Our goal is a crystal with a density of 5.3 g/cm³, allowing 0.2 g/cm³ either way. There are 14 crystals that contain cadmium to choose from, and each calculation, done with PBEsol in VASP, covers one of them. Each candidate's mean atomic mass is known in advance and listed here.

```
candidate,structure,mean atomic mass (u)
Cd6TeSe3S2,C2,92
LiMg2Cd3O8,R3m,37
BaCdC2O6,R-3m,37
La2YCd3,P-3m1,117
Sr2CdHg4Sn,R-3m,151
Cd5TeS4,R-3m,82
CdPt,P4/mmm,154
KCd2BO3F2,R32,40
MgZnCd2Te2S2,P1,79
CdPb5Se6,C2/m,135
Zn4CdTe5,Cm,101
MgCdPb2P4,I-4,84
CdPbTeS,R3m,120
Cd2GeSnAsP3,Pc,73
```

This trend holds for crystals that contain cadmium in earlier results: a higher mean atomic mass mostly comes with a higher density. It helps us decide which candidate to try. The first candidate is LiMg2Cd3O8. Its density comes out as 5.0 g/cm³. Being below the target, the result points to a higher mean atomic mass. For KCd2BO3F2 (mean atomic mass 40 u), the calculation gave 3.4 g/cm³. The result for KCd2BO3F2 moved away from the target, against the rule of thumb. So the mean atomic mass is not all that counts here. Since the result is too low, Cd2GeSnAsP3 comes next. Its mean atomic mass of 73 u is higher. The calculation gives 5.0 g/cm³. A straight line through the last two results puts the target at a mean atomic mass of about 79 u. Of the remaining candidates, MgZnCd2Te2S2 comes nearest (79 u), and it gives 4.9 g/cm³. Contrary to what we expected, MgZnCd2Te2S2 is further from the target. Clearly, more than the mean atomic mass matters. Being below the target, the result points to a higher mean atomic mass. For MgCdPb2P4 (mean atomic mass 84 u), the calculation gave 5.3 g/cm³. That matches the target of 5.3 g/cm³, so the search ends with this crystal.